# Search over biaxial strain in the (0001) plane for a target mean nearest-neighbour distance in HfSe2 (CdI2 type)

The objective was a mean nearest-neighbour distance of 2.636 Å (tolerance 0.001 Å) for HfSe2 (CdI2 type), adjusted through the biaxial strain in the (0001) plane. Runs were done in VASP 6.6.1 with PBE+D3(BJ). No runs could be made outside the settings -4.5, -3, -1.5 and 0 %.

The first run, at 0 %, gave 2.666 Å. It was known that stretching a crystal usually moves its atoms apart. As the current value was too high, the search moved to −3 %, which gave 2.646 Å. By linear estimate from the two latest runs, the target lay near −4.5 %. The next run used −4.5 % and gave 2.636 Å. This satisfied the target value, 2.636 Å, within the tolerance. The search was stopped after three runs.